### Finding the share of Pt replaced by Pd that sets the volume per atom of CrPt3 (Cu3Au type)

Target: a volume per atom of 14.375 Å³ ± 0.010 Å³ for CrPt3 (Cu3Au type). Setting varied: share of Pt replaced by Pd. Method: PBEsol in VASP. Runs are available only at 0, 33.3, 50, 83.3 and 100 %.

We begin at 33.3 % and obtain 14.257 Å³.

This is too low, and one run does not show which way to go, so a second run is made at 83.3 %. It gives 14.111 Å³.

That moved away from the target. The search turns to the other side, at 0 %, giving 14.381 Å³.

This meets the target of 14.375 Å³ within the allowed deviation. No further runs are needed.

Interpolation gives about 1.6 % as the setting for exactly 14.375 Å³.